To find a density of 3.43 g/cm³ within 0.30 g/cm³ among 11 crystals of space group R-3m, candidates are calculated one at a time with PET-OMAD-S in UPET. Each candidate's mean atomic mass, already known, is listed in the table.

```json
[
  {"candidate": "Sc2InBN4", "mean atomic mass (u)": 33.9},
  {"candidate": "TiTaC2", "mean atomic mass (u)": 63.2},
  {"candidate": "Hf3Si3N8", "mean atomic mass (u)": 52.3},
  {"candidate": "InAg", "mean atomic mass (u)": 111.3},
  {"candidate": "LiInCl4", "mean atomic mass (u)": 43.9},
  {"candidate": "TaRu", "mean atomic mass (u)": 141.0},
  {"candidate": "NbCuN2", "mean atomic mass (u)": 46.1},
  {"candidate": "ZnPb6Se7", "mean atomic mass (u)": 133.0},
  {"candidate": "Hf2Nb3N5", "mean atomic mass (u)": 70.6},
  {"candidate": "Mg4GaSb", "mean atomic mass (u)": 48.1},
  {"candidate": "KYTe2", "mean atomic mass (u)": 95.8}
]
```

Previous results for crystals of space group R-3m link a higher mean atomic mass mostly to a higher density, and the choice is based on this.

We start with Hf2Nb3N5, whose density comes out as 10.83 g/cm³. The value exceeds the target, so LiInCl4, with a lower mean atomic mass of 43.9 u, comes next and gives 3.27 g/cm³. It is thus the crystal sought, identified after two runs.